# Finding the biaxial strain in the (110) plane that gives VClF2 (P4/mmm) a chosen volume per atom

Calculations with PET-OMat-S in UPET are used to find the biaxial strain in the (110) plane at which the volume per atom of VClF2 (P4/mmm) comes to 18.895 Å³, within 0.020 Å³. Runs are possible at 0, +0.5, +1 and +1.5 %, and not at any setting in between.

Starting at 0 %, the calculation gives 18.687 Å³. Here the value is too low, and stretching a crystal usually gives it more volume. This points to +0.5 % as the next setting, which yields 18.789 Å³. The last two results, joined by a straight line, reach the target at about +1.02 %. A run at +1 %, the nearest setting, gives 18.897 Å³. The target, 18.895 Å³, is reached within the tolerance, so the search ends.